Using GPAW 26.7.0 with PBE, a series of runs for SiGeSn2O8 (Cmm2) was made to locate the biaxial strain in the (001) plane that gives a band gap of 1.17 eV to within 0.01 eV. Only the settings -1, 0, +1 and +2 % were accessible in the calculations.

At +1 %, the initial value is 1.10 eV.

This is below the target, and since a single run does not show which direction to take, a second run follows at +2 %, giving 1.05 eV.

A linear estimate from the last two points puts the target near -0.4 %, so the next run is at 0 %, the closest available setting. It yields 1.17 eV.

The result meets the target of 1.17 eV within the tolerance, which ends the search.